rev-vdW-DF2 calculations in VASP are used to identify, among 10 sheets that contain tellurium, a crystal whose minimum direct gap equals 1.09 eV within 0.04 eV. One candidate is calculated at a time.

Below, the candidates are given with the mean nearest-neighbour distance known from earlier calculations.

\begin{tabular}{lrr}
\hline
candidate & form & mean nearest-neighbour distance (Å) \\
\hline
Mo2Te3S & single layer & 2.569 \\
Ge2Sn2TeS3 & 2 layers & 2.573 \\
GeBi2Te4 & 2 layers & 3.044 \\
W2TeSe3 & single layer & 2.574 \\
AlInTeSe & single layer & 2.678 \\
SnBiSbTe4 & parallel, Te over Bi & 3.093 \\
InSnBiTe4 & single layer & 3.056 \\
GeSb2Te4 & 2 layers & 2.986 \\
Al8Te2Se3S3 & 2 layers & 2.443 \\
InGeSbTe4 & single layer & 2.963 \\
\hline
\end{tabular}

The choice of candidates is guided by earlier results for sheets that contain tellurium, in which those with a larger mean nearest-neighbour distance mostly show a smaller minimum direct gap.

For Ge2Sn2TeS3, chosen as the starting candidate, the minimum direct gap is found to be 0.66 eV. A smaller mean nearest-neighbour distance is sought next because the value is too low, and Al8Te2Se3S3, with a mean nearest-neighbour distance of 2.443 Å, gives 1.24 eV. The value exceeds the target, so a candidate with a larger mean nearest-neighbour distance is chosen. For Mo2Te3S (2.569 Å), 1.17 eV is obtained. The wanted crystal could not be located among the candidates examined. It is inferred from the results and the governing rule that its mean nearest-neighbour distance lies between 2.569 Å and 2.573 Å, a range in which no untried candidate is found. Across the three runs performed, the closest value, 1.17 eV, was computed for Mo2Te3S.